At what biaxial strain in the (0001) plane does the minimum direct gap of Ge2Sb2Te5 (P-3m1) reach 0.250 eV, within 0.007 eV? Calculations with LDA in GPAW answer the question. A separate method, rev-vdW-DF2, was used to relax the structures first. The calculations could be run only at -1.5, 0, +1.5 and +3 %.

A first run at 0 % returns 0.311 eV. The result lies above the target. A second run, at +1.5 %, is needed to find the direction. It yields 0.247 eV.

That is within the tolerance, so the search ends here. Interpolation between the runs suggests that +1.43 % would give exactly 0.250 eV.